For FeNi (P4/mmm), the biaxial strain in the (001) plane is sought at which the density equals 8.63 g/cm³, within 0.02 g/cm³. Calculations with PBEsol, carried out in VASP 6.6.1, provide the answer. The available settings are restricted to -2.4, -1.2, 0, +1.2 and +2.4 %, and no intermediate values can be computed.

The first run, at 0 %, gives 8.85 g/cm³. The next run uses +1.2 % and gives 8.74 g/cm³. This setting was chosen because the value so far was too high, and stretching a crystal usually lowers its density. According to a straight line through the last two points, the target lies at about +2.4 %. Of the available settings, +2.4 % is nearest. It yields 8.64 g/cm³. The deviation from the target is within the tolerance, and the search ends here.